Which of 9 point defects in crystals that contain indium has a substitution energy of 0.25 eV, within 0.04 eV? The candidates are calculated one by one with PBEsol in VASP. The change in volume per atom of each candidate is known from earlier calculations and is listed below.

```
candidate    crystal structure                      defect  change in volume (%)
AlGa2In2P5                 R3m  Pb-doped, cell of 30 atoms                  1.53
AlGa2InP4                P-4m2   N-doped, cell of 32 atoms                 -3.67
In2Ge2O7                 Fd-3m  Sn-doped, cell of 44 atoms                  0.81
AlGa2In3As6              P-4m2  Si-doped, cell of 24 atoms                 -0.34
InAg6Sn                 P4/mmm  Hg-doped, cell of 32 atoms                 -0.05
AlInCdO4                   R3m  Si-doped, cell of 28 atoms                 -0.02
AlIn4Sb4As                 R3m  Cd-doped, cell of 30 atoms                 -0.52
In3SbAs2                  P3m1  Sn-doped, cell of 24 atoms                 -0.17
Sc3InN4                   R-3m  Ge-doped, cell of 32 atoms                 -1.97
```

Within point defects in crystals that contain indium, earlier results show a higher substitution energy mostly accompanying a larger change in volume per atom, which guides the selection.

The search begins with Si-doped AlGa2In3As6, which gives 1.34 eV. The result lies above the target. Moving to a smaller change in volume per atom, the next candidate is N-doped AlGa2InP4, at -3.67 %, and it gives 0.26 eV. Having reached the target after two runs, the search ends with this crystal.